This section searches 9 films that contain sulfur for one with an ionisation energy of 6.6 eV to within 0.1 eV, calculating the ionisation energy of each candidate in turn with PBEsol in the unnamed plane-wave code.

The band gap of each candidate, known from earlier calculations, is listed below.

| candidate | crystal structure | film | band gap (eV) |
|---|---|---|---|
| Mg2SnS3(10-10) | P-3m1 | 13.1 Å | 0.89 |
| PdSeS(010) | Pca2_1 | 5.7 Å | 0.84 |
| CdSO4(100) | Pmn2_1 | 13.0 Å | 2.97 |
| Zn2Cd3Se2S3(11-20) | R3m | 4.0 Å | 2.20 |
| SrSnS3(010) | Pnma | 3.9 Å | 2.56 |
| InAg2BS4(100) | I-4 | 8.3 Å | 1.12 |
| Pb5TeSeS3(11-20) | R3m | 4.3 Å | 1.55 |
| Zn2CdSe2S(11-20) | P3m1 | 6.0 Å | 1.85 |
| Be4CdSe2S3(11-20) | R3m | 5.4 Å | 2.27 |

Among films that contain sulfur, a larger band gap mostly goes with a higher ionisation energy, according to earlier results. The choice of the next candidate follows this trend.

First, Zn2CdSe2S(11-20) is calculated, giving 5.7 eV.

This is too low, so a crystal with a larger band gap is next: SrSnS3(010), with a band gap of 2.56 eV. It gives 6.5 eV.

This is within the tolerance of the target, so this crystal is the one sought.